### Adjusting the biaxial strain in the (001) plane to set the mean nearest-neighbour distance of TiZn (CsCl type)

We seek the biaxial strain in the (001) plane at which TiZn (CsCl type) has a mean nearest-neighbour distance of 2.6745 Å, to within 0.0003 Å, and determine it with WC calculations in SIESTA. Only a discrete set of settings can be examined here, namely -1.6, -0.8, 0, +0.8 and +1.6 %.

The first run, at 0 %, gives 2.6771 Å.

The value so far is too high. Since stretching a crystal usually moves its atoms apart, the next setting lies on the side that corrects this, and it is -1.6 %. It gives 2.6745 Å.

This lies within the tolerance of the target, so the search ends after two runs.